The aim here is to find the share of Te replaced by S at which Bi2Te3 (single layer) has a lattice parameter b of 7.2382 Å, within 0.0300 Å. The calculations use PBE in GPAW 26.7.0. Keep in mind that results exist only at 0, 16.7, 50, 83.3 and 100 %.

At 83.3 %, the first result is 7.1239 Å. Too low so far. To see which way the value moves, we add a run at 100 %, which gives 7.0134 Å. A straight line through the last two runs reaches the target at about 66 %. The nearest available setting is 50 %, which gives 7.2536 Å. That counts as a match for the target, and the search ends here after three runs.